**Screening crystals that contain gold for a given value of mean nearest-neighbour distance**

Which of 10 crystals that contain gold has a mean nearest-neighbour distance of 2.73 Å, within 0.02 Å? The mean nearest-neighbour distance is calculated with PET-OMat-S in UPET, one candidate at a time. The following table lists the candidates and their mean atomic masses, which are already known.

| candidate | mean atomic mass (u) |
|---|---|
| Au2Pd10SeS (I4/mmm) | 112 |
| Cu2Au (CdI2 type) | 108 |
| LuAu (CsCl type) | 186 |
| NiAuSi4 (P4/mmm) | 61 |
| AlInCuAuTe4 (I-4) | 114 |
| AuPTeI (Pmc2_1) | 121 |
| CrAuS2 (P-3m1) | 78 |
| Zr3Au (Pm-3n) | 118 |
| AgAu4 (R-3m) | 179 |
| SrAuAs (P6_3/mmc) | 120 |

In earlier results for crystals that contain gold, a larger mean nearest-neighbour distance is mostly found together with a higher mean atomic mass. This helps in picking the next candidate. The first result is that of LuAu: 3.05 Å. The result is too high. Turning to a lower mean atomic mass, the next candidate is AuPTeI (121 u), which gives 2.70 Å. This is too low, so a crystal with a higher mean atomic mass is next: AgAu4, whose mean atomic mass is 179 u. It gives 2.92 Å. For reference, the mean atomic mass sought lies in the interval from 121 u to 179 u, as follows from the results so far and the rule used to choose candidates. The untried candidates all lie outside this interval. The search therefore closes without a match, and the closest computed value is 2.70 Å, for AuPTeI.